At which biaxial strain in the (001) plane does MgAg (CsCl type) have a Fermi velocity of 13.003 ×10⁵ m/s? We accept a deviation of 0.020 ×10⁵ m/s. The calculations use LDA in SIESTA 5.4.2. You can run the calculation at 0, +1.5, +3 and +4.5 %, but at no other setting.

First we calculate at +3 %. This gives 12.895 ×10⁵ m/s.

The result is below the target. To find the direction, we run at 0 %. This gives 13.016 ×10⁵ m/s.

This is within the tolerance, so the search ends.